The volume per atom of NbSbO4 (Cmmm) should come to 12.978 Å³, give or take 0.050 Å³. We vary the pressure and compute the volume per atom with PBEsol in Quantum ESPRESSO 7.5. The available settings are 0, 4, 8 and 12 GPa. No other settings can be run.

At 0 GPa, the first run gives 13.296 Å³.

So far the result is too high. We know that pressure lowers the volume per atom. This points to 4 GPa, which gives 12.966 Å³.

That matches 12.978 Å³ within the tolerance, and the search is done.